## Thickness of a hydrogen-capped film with (10-10) faces as a handle on the electron affinity of SiGe3 (P6_3mc)

The question here is which thickness of a hydrogen-capped film with (10-10) faces brings the electron affinity of SiGe3 (P6_3mc) to 3.399 eV, with a tolerance of 0.030 eV. The runs were done with HSE06 in VASP 6.6.1. We took the structures as relaxed with PBEsol and did not relax them again. We can run the calculations at 3.4, 6.9, 10.3 and 13.7 Å, and at no other settings.

At 10.3 Å, the first result is 3.339 eV. The value is below the target. Since one run gives no direction, we try 13.7 Å next, which gives 3.419 eV. That is within the tolerance, which ends the search after two runs.